# Search among crystals of four elements for a specified minimum direct gap

We sought, among 8 crystals of four elements, a crystal with a minimum direct gap of 2.21 eV, within 0.04 eV. The minimum direct gap was calculated for one candidate at a time with PBE in GPAW 26.7.0 with local orbitals.

The following table gives the known mean atomic mass for every candidate.

```
candidate   structure  mean atomic mass (u)
NbTl6AsSe8      P-43m                126.62
Zn2Pb2TeS3       P3m1                 96.12
ZrSn3TeS7         R3m                 66.61
TiSnPb2O6        P4mm                 67.70
PbSbAsO6         P312                 55.54
MgZnCdS3         P3m1                 49.71
Mg5PbTe5Se       P3m1                 87.14
MgZnSeS          P3m1                 50.18
```

Among crystals of four elements, a higher mean atomic mass has in earlier results mostly gone with a smaller minimum direct gap. The selection of candidates was guided accordingly. Starting with NbTl6AsSe8, the calculated minimum direct gap is 1.10 eV. Being below the target, this result points to a lower mean atomic mass. TiSnPb2O6, with 67.70 u, was therefore calculated next and gives 2.19 eV. The search thus ends with this crystal, whose value agrees with the target of 2.21 eV within the tolerance.